In this example we want to find the strain along [001] under uniaxial stress at which the volume per atom of Ti2W5 (Fmmm) comes to 16.418 Å³, within 0.010 Å³. We answer this with calculations using EAM in LAMMPS 22 Jul 2025. Only -0.75, 0, +0.75 and +1.5 % are available as settings for the runs, and any answer must be chosen from among them.

To get started, we calculate at +1.5 % and obtain 16.482 Å³. Because the current value is too high, we need to push it the other way. Here a basic physical fact helps: stretching a crystal usually gives it more volume. Following it, we choose 0 % and obtain 16.351 Å³. A linear estimate from the last two runs points to roughly +0.77 %. The nearest setting we can use is +0.75 %, which gives 16.415 Å³. That result is close enough to the target, 16.418 Å³, and the search ends after three runs.